### Finding the biaxial strain in the (110) plane that gives Al2Os (I4/mmm) the density I want

The question is at which biaxial strain in the (110) plane the density of Al2Os (I4/mmm) reaches 9.49 g/cm³, within 0.01 g/cm³, and SevenNet-l3i5 calculations in SevenNet 0.13.0 are used to find it. We can run the calculation at -1, -0.5, 0, +0.5 and +1 % and at no other setting.

At -0.5 %, the first result is 9.65 g/cm³. The value so far is too high, and since stretching a crystal usually lowers its density, the next setting to try is 0 %, which gives 9.60 g/cm³. Following a linear estimate based on the last two runs, the target lies near +1.10 %. The nearest available choice, +1 %, gives 9.49 g/cm³. This is close enough to 9.49 g/cm³: +1 % gives 9.49 g/cm³, found in three runs.